For GeO2 (rutile), the biaxial strain in the (001) plane giving a volume per atom of 9.133 Å³, within 0.020 Å³, was sought. The runs used PBEsol in VASP. Runs were available for -3.6, -2.4, -1.2 and 0 %, and only for these.

The run at -3.6 % came first and yielded 8.989 Å³. The result up to this point was too low, and stretching a crystal usually gives it more volume. The search accordingly moved to -2.4 %, where the value was 9.128 Å³. The result lay within the tolerance of the target, so no further runs were made.